Task: find the biaxial strain in the (11-20) plane at which the volume per atom of Y3Sc2GaN6 (P3m1) reaches 12.961 Å³, within 0.030 Å³. Calculations with MACE-MPA-0 in MACE 0.3.16 answer this. Runs are possible only at -1.6, -0.8, 0, +0.8 and +1.6 %.

Starting at +1.6 % yields 13.101 Å³.

Current value: too high. It is known that stretching a crystal usually gives it more volume. Accordingly, 0 % comes next and gives 12.814 Å³.

By a linear estimate, the target lies near +0.82 %. The next run uses the nearest setting, +0.8 %, and returns 12.960 Å³.

This lies within the tolerance. Done in three runs.